Out of 14 crystals of space group C2/m, we want the one with a bulk modulus of 48 GPa within 6 GPa. The bulk modulus comes from MACE-MPA-0 calculations in MACE 0.3.16, done candidate by candidate.

The table below lists the volume per atom of each candidate, taken from earlier calculations.

\begin{tabular}{lr}
\hline
candidate & volume per atom (Å³) \\
\hline
BaSr2Ca15 & 44.8 \\
TlCu7O4 & 14.9 \\
Ge3SnTe4 & 28.4 \\
Sc4AlInN6 & 11.2 \\
ZrAl5C6 & 10.6 \\
Al3InO6 & 11.1 \\
Y3Sc2GaN6 & 13.0 \\
NiRu2 & 13.0 \\
YAlSi2O7 & 11.3 \\
MgAs2O6 & 13.0 \\
Sr4CoCuN4 & 18.2 \\
MnCo2Ni3 & 11.3 \\
Ba2RuPbO6 & 15.3 \\
Y6TaNbO14 & 13.6 \\
\hline
\end{tabular}

Earlier results for crystals of space group C2/m show that those with a larger volume per atom mostly have a lower bulk modulus. We use this to guide the choice among the candidates.

We start with Sc4AlInN6, which gives 200 GPa. Above target, so we go to BaSr2Ca15, whose volume per atom is larger at 44.8 Å³. Result: 16 GPa. That is too low, so next we take a crystal with a smaller volume per atom: Ge3SnTe4, whose volume per atom is 28.4 Å³. It gives 45 GPa. That meets the target of 48 GPa within the tolerance, and the search stops here.